The task is to find the biaxial strain in the (0001) plane that gives CrF3 (R-3c) a volume per atom of 11.99 Å³, to within 0.03 Å³. The volume per atom is calculated with PBEsol+U in SIESTA 5.4.2. The available runs are limited to 0, +1.2, +2.4 and +3.6 %.

Starting at +1.2 %, we obtain 11.64 Å³. At this stage the value is too low. Because stretching a crystal usually gives it more volume, the search moves to +3.6 %. The result is 12.00 Å³. This meets the target of 11.99 Å³ within the tolerance. The search stops after two runs.